## Volume per atom of MnFeNiPd (Pmmm) as a function of strain along [010] under uniaxial stress

This part of the data set records a search for the strain along [010] under uniaxial stress that brings the volume per atom of MnFeNiPd (Pmmm) to 13.18 Å³, to within 0.01 Å³, using calculations with PBE in VASP. Runs can be carried out at -2, -1, 0, +1 and +2 % and at no other settings.

The first run, at 0 %, gives 13.14 Å³. The value so far was too low, and since stretching a crystal usually gives it more volume, the search moved to +2 %, which gave 13.22 Å³. Drawing a straight line through the two most recent results puts the target at about +1.0 %. The closest setting that can be used is +1 %, which gives 13.18 Å³. That result lies close enough to the target of 13.18 Å³, and no further runs were needed.